Calculations with PBEsol in the unnamed plane-wave code are used to answer one question: at which share of In replaced by Al does GaIn2Sb2P (I-4m2) reach a lattice parameter c of 17.64 Å, within 0.05 Å? The choice is restricted. Runs are possible at 0, 25, 50, 75 and 100 %, and not at values in between.

The first run, at 50 %, gives 18.06 Å.

That is too high. One run does not show which way to go, so a second run follows at 100 %. It gives 17.65 Å.

That value is near enough to the target, so we stop after two runs.